Finding the biaxial strain in the (110) plane that gives TiPtGe (half-Heusler) a chosen mean nearest-neighbour distance

The mean nearest-neighbour distance of TiPtGe (half-Heusler) should come to 2.568 Å, within 0.001 Å. The question is which biaxial strain in the (110) plane achieves this. Runs with PBEsol in VASP are used to find out. Settings are fixed in advance. They are -3, -1.5, 0, +1.5 and +3 %, and runs are possible at these only.

At 0 %, the first calculation gives 2.563 Å. The value so far is too low. It is known that stretching a crystal usually moves its atoms apart. The next setting is therefore +1.5 %. It gives 2.565 Å. The last two runs define a straight line. It meets the target near +3.8 %. The run is made at +3 %, the nearest setting, and gives 2.568 Å. That is close enough to 2.568 Å. No further runs are needed.